We have 10 crystals that contain arsenic. We want one whose band gap is 0.981 eV, give or take 0.100 eV. Candidates are calculated one by one with HSE06 in VASP 6.6.1. The geometries come from an earlier relaxation with PBE. We start from the mean atomic mass, which is known for all candidates:

```
candidate,structure,mean atomic mass (u)
K3As5O9,P31m,37
BiAsO4,Cmcm,58
GaB2Sb2As,P3m1,68
GaIn2As3,P3m1,87
B4Sb3As,P-4m2,60
Ga2In2As3P,C2,78
VInAsN,P3m1,64
Zn2HgAsP,P4mm,87
GaAs,Pa-3,72
Ga7As2P5,R3m,57
```

Earlier results for crystals that contain arsenic show a pattern. Those with a higher mean atomic mass mostly have a smaller band gap. This guides our choice.

Start with VInAsN. The calculated band gap is 0.000 eV. Too low. The next candidate should have a lower mean atomic mass. We take Ga7As2P5 (57 u), which gives 1.930 eV. The last two results, joined by a straight line, point to a mean atomic mass of roughly 60 u. Next: B4Sb3As (60 u), result 1.294 eV. No match, then. The mean atomic mass of the wanted crystal ought to lie between 60 u and 64 u. That follows from the results and from the rule that guided the search. Yet none of the remaining candidates has a mean atomic mass in that range. The best result was for B4Sb3As: 1.294 eV.